## Crystals that contain cadmium screened by minimum direct gap

The task is to find, among 9 crystals that contain cadmium, one with a minimum direct gap of 1.4 eV, within 0.1 eV. Candidates are calculated one after another with PBE in Quantum ESPRESSO. Earlier calculations provide the mean nearest-neighbour distance of all candidates, listed here.

| candidate | structure | mean nearest-neighbour distance (Å) |
|---|---|---|
| MgZnCd2S4 | I-4 | 2.43 |
| Mg2CdO3 | I-4m2 | 2.04 |
| MgCd2S3 | P3m1 | 2.52 |
| Li6CdO4 | P4_2/nmc | 1.96 |
| In2CdS4 | spinel | 2.59 |
| Zn2CdHgTe4 | P-42m | 2.74 |
| Cd4SiSnO8 | F-43m | 1.96 |
| In2CdSe4 | I-4 | 2.64 |
| CdSiO3 | R-3c | 1.92 |

Among crystals that contain cadmium, a larger mean nearest-neighbour distance has mostly gone with a smaller minimum direct gap in earlier results. This guides which candidate to try next.

1. In2CdSe4 is the first candidate. Its result is 0.9 eV.
2. The value is too low. MgZnCd2S4, whose mean nearest-neighbour distance is smaller at 2.43 Å, comes next and gives 1.7 eV.
3. From a straight line through the two most recent results, the target corresponds to a mean nearest-neighbour distance of about 2.51 Å. The closest remaining crystal is MgCd2S3 (2.52 Å), with a result of 1.5 eV.

That is within the tolerance, so the search ends with this crystal.